## Identification of a crystal with a given bulk modulus among crystals that contain tin

Among 13 crystals that contain tin, one with a bulk modulus of 67.23 GPa, within 0.60 GPa, was sought. The bulk modulus was calculated for one candidate at a time with tblite at the GFN1-xTB level.

The mean nearest-neighbour distance of each candidate is known from earlier calculations and is listed below.

```
candidate	mean nearest-neighbour distance (Å)
Si2Ge3Sn (C222)	2.4797
Ge9Sn (Imm2)	2.4986
SiGe9Sn2 (Cm)	2.4936
Si5Ge3Sn2 (Cm)	2.4543
Si4Ge5Sn (I-4)	2.4713
Si8Ge3Sn (P3m1)	2.4434
SiGe6Sn5 (P31m)	2.5421
Si14GeSn (P-42m)	2.4290
SiGe2Sn3 (Imm2)	2.5893
Si5SnC4 (R3m)	1.9237
Ge7Sn (P3m1)	2.5056
Si8GeSn (R3m)	2.4293
Si3Ge3Sn2 (P2_1)	2.4534
```

Among crystals that contain tin, a larger mean nearest-neighbour distance has mostly been found together with a lower bulk modulus in earlier results. The choice of the next candidate is guided by this.

1. For Si4Ge5Sn, calculated first, the result was 76.41 GPa.
2. Since the last result was too high, a candidate with a larger mean nearest-neighbour distance was taken. For Ge7Sn (2.5056 Å), 66.98 GPa was obtained.

This crystal meets the tolerance and is recorded as the result of the search, which required two runs.